# The volume per atom of Pt4TeSe7 (Cm) as a function of biaxial strain in the (001) plane

For Pt4TeSe7 (Cm) I wanted the biaxial strain in the (001) plane at which the volume per atom reaches 20.772 Å³, within 0.030 Å³. I searched for it with rev-vdW-DF2 calculations in VASP. The available settings are -2.4, -1.6, -0.8 and 0 %. No runs are possible between or beyond these values.

The search began at 0 %, with a result of 21.212 Å³. The current value is too high. Stretching a crystal usually gives it more volume, so I chose -1.6 % as the next setting. It gave 20.760 Å³. Since this lies within the tolerance, no further runs were needed. The search took two runs in total.